Target: a change in volume per atom of −3.4 %, with a tolerance of 0.2 %. Candidates: 11 point defects in crystals that contain molybdenum. Each is calculated in turn with rev-vdW-DF2 in VASP.

The table below lists the distance to the site's neighbours for each candidate, taken from earlier calculations.

| candidate | crystal structure | defect | mean distance to neighbours (Å) |
|---|---|---|---|
| Nb2WMoSe8 | Pmm2 | Br-doped, cell of 24 atoms | 2.682 |
| WMoTeSe3 | P3m1 | 16.7% Sb | 2.793 |
| Mo4Se5S3 | P3m1 | Sc-doped, cell of 36 atoms | 2.588 |
| ZrMoTe4 | P-6m2 | 25% Br | 2.704 |
| NbMoSe4 | P-6m2 | 6.25% Cl | 2.566 |
| PtMoTeSe3 | P3m1 | I-doped, cell of 24 atoms | 2.762 |
| NbW2MoSe8 | P-6m2 | 25% Bi | 2.968 |
| MoTeSe | P-6m2 | 25% As, +1% biaxial strain in the (0001) plane | 2.513 |
| WMoTe2S2 | P3m1 | As-doped, cell of 24 atoms | 2.541 |
| Mo4Te7S | P3m1 | Sb-doped, cell of 36 atoms | 2.861 |
| W2Mo2Se7S | P3m1 | Fe-doped, cell of 36 atoms | 2.450 |

The choice is guided by earlier results for point defects in crystals that contain molybdenum, where a larger distance to the site's neighbours mostly went along with a larger change in volume per atom. First up is Sb-doped Mo4Te7S, which gives 3.0 %. The last value is too high. A smaller distance to the site's neighbours points to MoTeSe with 25% As, at 2.513 Å, which gives −3.3 %. This crystal meets the target, and the search ends after two runs.